Which of 11 crystals of space group Amm2 that contain phosphorus has a Young's modulus of 97 GPa, within 8 GPa? We calculate the Young's modulus candidate by candidate with MACE-MPA-0 in MACE.

Earlier calculations give the mean nearest-neighbour distance for every candidate, as the following table shows.

| candidate | mean nearest-neighbour distance (Å) |
|---|---|
| Ga2In2SbP3 | 2.501 |
| Li4Fe4As3P | 2.405 |
| Al4SbP3 | 2.411 |
| Al2GaInAs3P | 2.476 |
| TaNbMo2P4 | 2.460 |
| GePN3 | 1.701 |
| Li4Mn4As3P | 2.468 |
| BaNa3Sr2P3 | 3.027 |
| Al2Ga2Sb3P | 2.529 |
| Li4Cu4As3P | 2.478 |
| Ta2Ag2P3Cl3 | 2.502 |

Among crystals of space group Amm2 that contain phosphorus, a larger mean nearest-neighbour distance has mostly gone together with a lower Young's modulus in earlier results, and the search makes use of this. The search opens with Li4Cu4As3P. Its Young's modulus is 60 GPa. This is too low, so we take a crystal with a smaller mean nearest-neighbour distance next: Li4Fe4As3P, whose mean nearest-neighbour distance is 2.405 Å. It gives 94 GPa. The value meets the target of 97 GPa within the tolerance, so this crystal is the one we want.